At which share of Te replaced by Se does the mean nearest-neighbour distance of GeSnTe2 (Pm) come to 2.745 Å, within 0.007 Å? We answered this with PBE calculations in CP2K. Only 0, 25, 50, 75 and 100 % are available as settings for the runs.

Starting at 100 %, we obtain 2.727 Å. Since the first run used an extreme setting and came out too low, the search could only continue in one direction. 75 % was next and gave 2.744 Å. The result is close enough to 2.745 Å, so no further runs were needed.